Matching a desired effective hole mass among crystals that contain selenium

Calculations with LDA in CP2K 2026.2, one candidate at a time, are used to find which of 10 crystals that contain selenium has an effective hole mass of 1.02 mₑ, allowing 0.03 mₑ. All values refer to crystal structures that were relaxed beforehand with rev-vdW-DF2. Each candidate's minimum direct gap has been calculated before, and those values are collected below.

| candidate | structure | minimum direct gap (eV) |
|---|---|---|
| Ge8Te4Se3S | Pm | 0.38 |
| ScGe2SbSe5 | P3m1 | 0.63 |
| MoTeSe | Pm | 0.83 |
| Mo4Te7Se | Pm | 0.79 |
| MoSeS | P-6m2 | 0.78 |
| Sn2SeS | Pmn2_1 | 0.74 |
| Ge7SnSe8 | Cm | 0.76 |
| Ge8TeSe4S3 | Pm | 0.66 |
| MoTeSe | P6_3mc | 1.26 |
| Ge4Se3S | Pmc2_1 | 0.89 |

The choice is guided by a trend seen in earlier results for crystals that contain selenium: those with a larger minimum direct gap mostly have a larger effective hole mass as well. To start with, Ge8Te4Se3S is calculated and gives 0.27 mₑ. That is too low, so the next candidate should have a larger minimum direct gap: MoSeS, with 0.78 eV. It gives 0.81 mₑ. Joining the last two results with a straight line points to a minimum direct gap of about 0.94 eV. Among those still untried, Ge4Se3S (0.89 eV) is nearest, and its result is 0.35 mₑ. Contrary to the rule of thumb, Ge4Se3S lands further from the target, a reminder that the minimum direct gap does not tell the whole story. The search continues from here. Since the value is below the target, the search moves to a crystal with a larger minimum direct gap, namely MoTeSe (P6_3mc) (1.26 eV), which gives 1.02 mₑ. With that, the target of 1.02 mₑ is met within the tolerance, and the search has found its crystal after four runs.